For SiS2 (CdI2 type), we look for the pressure that gives a minimum direct gap of 1.963 eV, to within 0.004 eV. Each run is a rev-vdW-DF2 calculation in VASP. Only the settings 0, 2, 4 and 8 GPa are open to calculation, and no values in between can be tried.

The search opens with a run at 4 GPa, which gives 1.988 eV.

Too high, then. One point says nothing about direction, so we add a run at 2 GPa and obtain 1.965 eV.

That is close enough to the target of 1.963 eV, so we stop.